Runs with r2SCAN in the unnamed plane-wave code are used to find the pressure at which Na (bcc) reaches a lattice parameter a of 3.6130 Å. A deviation of up to 0.0300 Å is accepted. We can run at 0, 2, 4 and 8 GPa. No other settings are possible.

We start at 4 GPa. The result is 3.8199 Å. The value so far is too high. We know that pressure usually shortens the lattice parameters. This points to 8 GPa as the next setting. It gives 3.6300 Å. The result lies within the tolerance. No further runs are needed.